## Picking one of the crystals of space group P-4m2 by its mean nearest-neighbour distance

Using BEEF-vdW in VASP 6.6.1, we calculate the mean nearest-neighbour distance of 11 crystals of space group P-4m2, one at a time, until we find one at 2.447 Å within 0.008 Å. The mean atomic mass of the candidates is already available and is listed here.

| candidate | mean atomic mass (u) |
|---|---|
| NbPt2Mo5 | 120.4 |
| Ti2PdPtGe2 | 90.4 |
| GaInAs2 | 83.6 |
| ZrSnO4 | 45.7 |
| TaPt2Mo5 | 131.4 |
| TiPt2Mo5 | 114.7 |
| Ta5Pt2W | 184.8 |
| Pt2WMo5 | 131.7 |
| AlGaIn2P4 | 56.3 |
| AlGaIn2Sb4 | 101.7 |
| AlGaIn2As4 | 78.3 |

For crystals of space group P-4m2, earlier results point to a simple trend: the mean atomic mass and the mean nearest-neighbour distance tend to rise together, so a higher mean atomic mass mostly means a larger mean nearest-neighbour distance. That trend guides our choice.

Starting with ZrSnO4, we find a mean nearest-neighbour distance of 2.059 Å.

That is too low, so next we take a crystal with a higher mean atomic mass: TaPt2Mo5, whose mean atomic mass is 131.4 u. It gives 2.581 Å.

From a straight line through the previous two results, the target should sit at a mean atomic mass near 109.4 u. The best match left is TiPt2Mo5, whose mean atomic mass is 114.7 u, and it gives 2.560 Å.

That is too high, so next we take a crystal with a lower mean atomic mass: GaInAs2, whose mean atomic mass is 83.6 u. It gives 2.570 Å.

With GaInAs2 we ended up further from the target, contrary to the rule of thumb. Clearly mean atomic mass does not decide everything, and we continue. We are too high, which points to a crystal with a lower mean atomic mass. With 56.3 u, AlGaIn2P4 fits, and it gives 2.450 Å.

This is the crystal we were looking for.